For Re (hcp), we seek the biaxial strain in the (10-10) plane that brings the strain normal to the plane to -2.33 %, allowing a deviation of 0.20 %. The values come from VASP calculations with PBE. Calculations are available at -3, -1.5, +1.5 and +3 % and at no other settings.

The search opens with a run at +1.5 %, which gives -1.14 %. The value so far is too high. Since a crystal that is stretched in a plane usually gets thinner across it, the next setting is +3 %, which gives -2.26 %. That is close enough to the target of -2.33 %, so no further run is needed.